The goal is a Fermi velocity of 2.589 ×10⁵ m/s, within 0.010 ×10⁵ m/s, for Sc (hcp). The setting to adjust is the pressure, and each run uses PW91 in FLEUR MaX-R8.1. The crystal structures were relaxed beforehand with PBEsol, a different method from the one used for these values. Keep in mind that calculations are possible at 0, 1.5, 3 and 6 GPa only.

At 0 GPa, the first run gives 2.441 ×10⁵ m/s. Since the starting setting was an extreme one and its result came out too low, the search can only move in one direction. Trying 1.5 GPa gives 2.516 ×10⁵ m/s. From a linear estimate based on the last two runs, the target lies near 3.0 GPa. The closest setting we can use is 3 GPa, giving 2.588 ×10⁵ m/s. With this, the result is within the tolerance and we stop after three runs.

In the table that follows, the runs described above are given in the same order as they were run.

| pressure (GPa) | mean Fermi velocity (×10⁵ m/s) |
|---|---|
| 0 | 2.441 |
| 1.5 | 2.516 |
| 3 | 2.588 |